We look for a crystal with a bulk modulus of 100.90 GPa, allowing 4.00 GPa, among 12 crystals that contain copper. One candidate at a time is calculated with PET-OMat-S in UPET 0.3.1.

For each candidate, the volume per atom is already known from previous calculations:

<table>
<tr><th>candidate</th><th>structure</th><th>volume per atom (Å³)</th></tr>
<tr><td>NbAlCu2</td><td>P4/mmm</td><td>14.076</td></tr>
<tr><td>In2CuAgSe2S2</td><td>P-4</td><td>25.178</td></tr>
<tr><td>Al3NiCu</td><td>P3m1</td><td>14.247</td></tr>
<tr><td>Cu3Ag</td><td>Cu3Au type</td><td>13.313</td></tr>
<tr><td>Co3Ni3Cu2</td><td>Pmm2</td><td>11.066</td></tr>
<tr><td>CoCuAg4Sn2</td><td>Pm</td><td>17.614</td></tr>
<tr><td>AlCuAg</td><td>C2/m</td><td>15.075</td></tr>
<tr><td>TiCuSn2O6</td><td>R3</td><td>12.656</td></tr>
<tr><td>LaCu2Pt3</td><td>Cmmm</td><td>17.683</td></tr>
<tr><td>Ti4AlCuSe8</td><td>F-43m</td><td>21.626</td></tr>
<tr><td>CuRh</td><td>Cm</td><td>13.155</td></tr>
<tr><td>InCu4Bi</td><td>F-43m</td><td>16.512</td></tr>
</table>

For crystals that contain copper, previous results suggest a simple guide: where the volume per atom is larger, the bulk modulus is mostly lower. The candidates are picked with this in mind.

For InCu4Bi, the first candidate, the calculated bulk modulus is 90.15 GPa.

Since the result lies below the target, we turn to a crystal with a smaller volume per atom. This is AlCuAg, at 15.075 Å³, and it gives 102.80 GPa.

That is within the tolerance of the target, and this crystal is the one we wanted.